### Finding the biaxial strain in the (001) plane at which CuAu3 (Cu3Au type) reaches a set volume per atom

Problem: at which biaxial strain in the (001) plane does the volume per atom of CuAu3 (Cu3Au type) reach 15.77 Å³, within 0.01 Å³? Calculations with EAM in LAMMPS 22 Jul 2025 answer this. Runs can be done only at 0, +0.5, +1 and +1.5 %.

At 0 %, the first run gives 15.71 Å³. Next step: +1 %, chosen because the value is too low and stretching a crystal usually gives it more volume. This run gives 15.78 Å³. The search therefore ends here, after two runs, with a result close enough to 15.77 Å³. An interpolation between the runs puts exactly 15.77 Å³ at about +0.857 %.